Which pressure gives BN (Fmm2) a lattice parameter b of 6.432 Å? The tolerance is 0.020 Å. Runs with rev-vdW-DF2 in Quantum ESPRESSO settle this. Only the settings 0, 1, 2 and 4 GPa are available for runs.

At 4 GPa the result is 6.115 Å. The result up to now is too low. The relevant fact is that pressure usually shortens the lattice parameters. This points toward 2 GPa. At 2 GPa the value is 6.306 Å. The last two runs define a straight line. It meets the target at about 0.7 GPa. At 1 GPa, the nearest setting, the value is 6.433 Å. This value counts as a match for the target of 6.432 Å. The search ends here.